For AlGaO3 (Cm), the band gap depends on the strain along [001] under uniaxial stress. The aim is to find the setting that gives 3.097 eV within a tolerance of 0.007 eV, and PBEsol calculations in SIESTA are used for this. Calculations can be carried out at the following settings only: -2, -1, 0, +1 and +2 %.

First, the calculation is carried out at 0 %. The result is 3.034 eV. The value falls short of the target, but one run does not show which way to go. A further run at -1 % is made, and 3.069 eV is obtained. From a linear estimate based on the last two results, the target should be reached near -1.8 %. The run is therefore made at -2 %, the closest setting available, and 3.101 eV is obtained. The target of 3.097 eV is thus met within the tolerance, and the search is complete after three runs.